We want the electron affinity of MgZnO2 (P4/mmm) to equal 2.85 eV, within 0.01 eV. The setting we vary is the thickness of a film with (110) faces. Each run is an HSE06@PBE calculation in GPAW. The structures used here were not relaxed with the same method. They were relaxed beforehand with PBEsol. Only the following settings can be chosen for a run: 4.2, 6.4, 8.5 and 10.6 Å.

The first run is at 6.4 Å. It gives 2.93 eV.

We are too high. A single run cannot show the right direction. The second run, at 10.6 Å, gives 2.85 eV. We have hit the target within the tolerance. The search is over.